This entry records the search for the biaxial strain in the (001) plane at which the volume per atom of CsF (rock salt) reaches 27.4 Å³, within 0.1 Å³. Each run is a PBEsol calculation performed in Quantum ESPRESSO. Calculations are available only at the following settings: 0, +1.5, +3 and +4.5 %.

The first run, at +4.5 %, gives 28.0 Å³. So far the result is too high. It is known that stretching a crystal usually gives it more volume. The search therefore moves to +1.5 %, which yields 26.8 Å³. Linear estimation from the two latest results suggests a setting of about +3.0 %. The nearest one available, +3 %, returns 27.4 Å³. With this result inside the tolerance, the search is complete after three runs.

For reference, all runs are summarised below in chronological order.

| strain (%) | volume per atom (Å³) |
|---|---|
| 4.5 | 28.0 |
| 1.5 | 26.8 |
| 3 | 27.4 |